A survey of single layers in search of a wanted in-plane Young's modulus

We want to find, among 14 single layers, one whose in-plane Young's modulus is 91.5 N/m to within 4.0 N/m. Each candidate is calculated in turn with PET-OMat-S in UPET 0.3.1.

Earlier calculations provide the mean nearest-neighbour distance of each candidate, and we list these values here.

| candidate | mean nearest-neighbour distance (Å) |
|---|---|
| ZrO2 | 2.1257 |
| YTeI | 3.0625 |
| Ge3SnC4 | 1.8950 |
| TiS3 | 2.2566 |
| MnPS3 | 2.1583 |
| BiBrO | 2.6380 |
| BiAsTeSe2 | 2.8332 |
| GeSb2S4 | 2.6614 |
| ZrSn3SeS7 | 2.5725 |
| SrBi2Te4 | 3.1873 |
| Mo4Te4SeS3 | 2.5377 |
| GaCl3 | 2.4000 |
| HfTiTe4 | 2.8189 |
| GaInSe3 | 2.5260 |

In earlier results for single layers, the mean nearest-neighbour distance and the in-plane Young's modulus mostly move in opposite directions, those with a larger mean nearest-neighbour distance having a lower in-plane Young's modulus. We follow this trend in choosing. The search opens with Ge3SnC4, whose in-plane Young's modulus is 128.7 N/m. The value lies above the target, so the next candidate should have a larger mean nearest-neighbour distance. We choose TiS3 (2.2566 Å) and obtain 88.1 N/m. This crystal is the one we were looking for, found after two runs.